Aim: among 10 crystals of three elements, find one with a mean nearest-neighbour distance of 2.0164 Å, within 0.0300 Å. Candidates are calculated one by one with PBE+D3(BJ) in VASP. Known in advance for all candidates: the mean atomic mass.

```
candidate  structure  mean atomic mass (u)
MgZnO2        Pmn2_1                    30
MgSnO2        P2_1/m                    44
AsIF4         P4/nmm                    46
AlB3P4          Pmm2                    23
AlInTe3           Cm                   105
GaIn3Se4      P2_1/m                    91
CsMgBr3     P6_3/mmc                    79
VBiC2           P3m1                    71
TaNbO4            Cm                    56
W2SeS3          P2/m                    90
```

Earlier results for crystals of three elements show that a higher mean atomic mass mostly goes with a larger mean nearest-neighbour distance. This guides the choice of the next candidate.

Starting with MgZnO2, the mean nearest-neighbour distance comes out as 1.9530 Å. Being below the target, this result points to a crystal with a higher mean atomic mass. MgSnO2, whose mean atomic mass is 44 u, gives 2.0398 Å. This crystal meets the target within tolerance, found after two runs. End of search.